### Selecting one of the films with (010) faces that contain silicon by its density of states near the Fermi level

The aim is to find, among 12 films with (010) faces that contain silicon, a crystal whose density of states near the Fermi level is 0.36 states/eV per atom within 0.03 states/eV per atom. Each candidate is calculated in turn with PBE in CP2K 2026.2.

For each candidate, the mean nearest-neighbour distance has been calculated before. These values are summarised in the table that follows.

```
candidate       crystal structure                   film  mean nearest-neighbour distance (Å)
NbWSi4(010)                P2_1/m                  4.6 Å                                2.551
PdPtSi2(010)               Pmn2_1                  5.6 Å                                2.427
TiPtSi2(010)               Pmn2_1                 11.3 Å                                2.519
TiIrSi2(010)               P2_1/m                  4.0 Å                                2.515
TaWSi4(010)                  Cmmm                  4.0 Å                                2.539
TiTaSi4(010)                 P2/c                  8.6 Å                                2.557
NiPdSiGe(010)              Pmc2_1                 17.8 Å                                2.386
TiVSi4(010)                  Amm2                  3.5 Å                                2.441
NiPdSi2(010)               P2_1/m                  5.1 Å                                2.291
PtIrSi2(010)               P2_1/m                  5.3 Å                                2.373
Ti2Si2GeC(010)                  –  9 Å, C at the surface                                2.042
HfTiSi2(010)               P2_1/m                  7.3 Å                                2.504
```

The choice of candidates is guided by earlier results for films with (010) faces that contain silicon. In these, the density of states near the Fermi level is mostly higher when the mean nearest-neighbour distance is larger. The first candidate is NbWSi4(010), with a density of states near the Fermi level of 0.77 states/eV per atom. This result is too high, so the next candidate should have a smaller mean nearest-neighbour distance. It is PtIrSi2(010), with a mean nearest-neighbour distance of 2.373 Å, and gives 0.45 states/eV per atom. The last two results, joined by a straight line, point to a mean nearest-neighbour distance of about 2.323 Å. NiPdSi2(010) is nearest among those left (2.291 Å) and gives 0.37 states/eV per atom. The crystal therefore meets the target. No further candidates were examined.